**Films that contain cadmium screened for a target surface energy**

The question is this. Which of 9 films that contain cadmium has a surface energy of 0.380 J/m², within 0.009 J/m²? The surface energy is calculated for one candidate at a time, with PBE+D3 in SIESTA 5.4.2. Earlier calculations give the mean nearest-neighbour distance for every candidate. The following table lists them.

| candidate | crystal structure | film | mean nearest-neighbour distance (Å) |
|---|---|---|---|
| CdHgSeS(11-20) | R3m | 6.4 Å | 2.564 |
| Cd4SeS3(010) | Cm | 8.5 Å | 2.524 |
| CdHgTeS(11-20) | R3m | 6.6 Å | 2.612 |
| CdO(110) | zinc blende | 9.0 Å | 2.178 |
| CdSO4(100) | Pmn2_1 | 9.9 Å | 1.637 |
| Cd2PI(11-20) | R3m | 6.5 Å | 2.584 |
| CdS(110) | zinc blende | 10.3 Å | 2.517 |
| ZnCdTeSe(11-20) | R3m | 8.6 Å | 2.560 |
| MgZn3CdSe5(11-20) | R3m | 4.1 Å | 2.461 |

Earlier results suggest a rule that holds for films that contain cadmium. Where the mean nearest-neighbour distance is larger, the surface energy is mostly lower. We follow this rule in choosing candidates. The starting candidate is ZnCdTeSe(11-20). The value obtained is 0.442 J/m². The result lies above the target. We therefore turn to a crystal with a larger mean nearest-neighbour distance: Cd2PI(11-20), at 2.584 Å. Its value is 0.415 J/m². The value is too high. A larger mean nearest-neighbour distance is called for, so CdHgTeS(11-20) comes next (2.612 Å). The result is 0.376 J/m². This is the crystal we were looking for.